Pressure required for a target density in Mg4CBr4 (I4/mmm)

Which pressure brings the density of Mg4CBr4 (I4/mmm) to 4.14 g/cm³, within 0.03 g/cm³? SevenNet-l3i5 calculations in SevenNet are made at several settings to find out. Runs are available only at 0, 1.5, 3 and 6 GPa.

A first calculation at 1.5 GPa yields 3.98 g/cm³. It is known that pressure raises the density. The value so far being too low, 6 GPa was chosen next and gave 4.24 g/cm³. A straight line through the last two runs reaches the target at about 4.3 GPa. The nearest available setting, 3 GPa, gives 4.07 g/cm³. Between the adjacent settings 3 GPa and 6 GPa, the result passes the target of 4.14 g/cm³. Both values miss the tolerance. The best available is 3 GPa, giving 4.07 g/cm³. Interpolating linearly, the target would be reached at about 4.2 GPa.

All runs are listed below in the order in which they were carried out.

```
pressure (GPa)  density (g/cm³)
1.5                        3.98
6                          4.24
3                          4.07
```